### Finding the biaxial strain in its plane that sets the mean nearest-neighbour distance of VRe2Se2S4 (single layer)

For VRe2Se2S4 (single layer), the biaxial strain in its plane is adjusted until the mean nearest-neighbour distance comes to 2.382 Å, within 0.001 Å. The mean nearest-neighbour distance is calculated with PBEsol in VASP. Runs are available only at 0, +1, +2 and +4 %.

Starting at 0 %, the calculation gives 2.371 Å. So far the result is too low. Because stretching a crystal usually moves its atoms apart, the search moved to +1 %. That run gave 2.376 Å. The last two runs, joined by a straight line, point to about +2.2 %. The next run is at +2 %, the nearest setting. It gives 2.382 Å. The search finished after three runs. The last result is within the tolerance.